Finding the biaxial strain in the (0001) plane that gives Ge2BiSbSe5 (R3m) a target volume per atom

Target: a volume per atom of 26.25 Å³ for Ge2BiSbSe5 (R3m), within 0.03 Å³. Setting varied: biaxial strain in the (0001) plane. Each run is calculated with rev-vdW-DF2 in Quantum ESPRESSO. The workflow accepts -1, -0.5, 0, +0.5 and +1 % as settings and no others.

The first run, at +1 %, gives 26.53 Å³. The current value is too high. Since stretching a crystal usually gives it more volume, the next run uses +0.5 %, which gives 26.41 Å³.

The last two runs define a straight line that meets the target at about -0.17 %. The nearest possible setting, 0 %, yields 26.25 Å³. With this result inside the tolerance, the workflow finishes after three runs.